Required strain along [001] under uniaxial stress for a target minimum direct gap in MgSe (rock salt)

This memo tracks a search on MgSe (rock salt). The strain along [001] under uniaxial stress is varied until the minimum direct gap is 4.977 eV within 0.020 eV. All runs use TASK in GPAW 26.7.0. The crystal structures were relaxed beforehand with r2SCAN. The calculations cover 0, +1.2, +2.4 and +3.6 %. No other settings are available.

Start at 0 %. Result: 5.098 eV. Run one was made at an extreme setting and came out too high. That leaves settings on one side only. +1.2 % is next, with a result of 5.012 eV.

The step was too small. Going further, to +3.6 %, gives 4.853 eV. The results at +1.2 % and +3.6 % bracket the target. We run at +2.4 %. Result: 4.931 eV. The target 4.977 eV sits between the results for +1.2 % and +2.4 %. These settings are neighbours, and no setting lies between them. Neither result is within the tolerance. Best result: 5.012 eV, from +1.2 %. Estimated crossing point on a straight line: about +1.7 %.

All runs are listed below in the order they were made.

```
strain (%)	minimum direct gap (eV)
0	5.098
1.2	5.012
3.6	4.853
2.4	4.931
```